Screening of crystals that contain aluminium for a target minimum direct gap

From 12 crystals that contain aluminium, a crystal with a minimum direct gap of 0.784 eV, within 0.100 eV, was sought. Each candidate was calculated individually with PBE in VASP 6.6.1. The volume per atom of each candidate, known from earlier calculations, is listed below.

```
candidate	volume per atom (Å³)
AlIn3P4 (R3m)	24.945
Y3Al2InN6 (P3m1)	15.409
Zn2Al3InO8 (Cm)	10.804
NaAlH4 (I4_1/a)	11.553
LaAl2BiO6 (I-42m)	11.081
AlGaIn2P4 (Pmm2)	23.483
Al5In2As6P (Cm)	24.665
Al8P7N (R3m)	19.525
LaScAl2O6 (R32)	10.518
Al8In2Sb5P5 (Cm)	26.150
VAlSn2O8 (I-4)	10.650
ScAlBi2O6 (Imm2)	13.135
```

Candidates were selected using the trend found earlier for crystals that contain aluminium: a larger volume per atom mostly came with a smaller minimum direct gap. For VAlSn2O8, the first crystal calculated, the result was 1.469 eV. As the last result was too high, the search moved to a larger volume per atom and took ScAlBi2O6 (13.135 Å³), giving 2.148 eV. The result for ScAlBi2O6 moved away from the target, against the rule of thumb, so the volume per atom did not determine the outcome by itself. The search continued. As the last result was too high, the search moved to a larger volume per atom and took Al8P7N (19.525 Å³), giving 0.776 eV. This crystal met the requirement, and the search ended after three runs.